Finding the strain along [100] under uniaxial stress that gives TiWO5 (Pmm2) a target minimum direct gap

We want the minimum direct gap of TiWO5 (Pmm2) to come to 0.71 eV, give or take 0.02 eV, and we look for the strain along [100] under uniaxial stress that does this. Each run is a PBE calculation in CP2K 2026.2. We can only run the calculation at the following settings: -2.4, -1.2, 0, +1.2 and +2.4 %.

Our first calculation is at 0 %. It gives 0.59 eV.

Since the result is too low and one run gives no direction, we add a run at +2.4 %. It gives 0.41 eV.

Fitting a straight line through the last two results gives about -1.6 %. The next run is at -1.2 %, as close as we can get, and it gives 0.71 eV.

Since this lies within the tolerance, we stop here.